You wanted to know at which pressure GeO2 (rutile) has a lattice parameter a of 4.344 Å, to within 0.003 Å. I ran LDA in GPAW at several settings to find out. Only 0, 2.5, 5, 7.5 and 10 GPa are available as settings for these runs.

The first run, at 0 GPa, gave 4.390 Å. With the current value too high, and given that pressure usually shortens the lattice parameters, the sensible next step was 2.5 GPa. It produced 4.373 Å. A linear estimate from the last two runs gives about 6.8 GPa. Running at 7.5 GPa, the nearest setting available, gave 4.342 Å. This lands close enough to the target of 4.344 Å, and the search ended after three runs.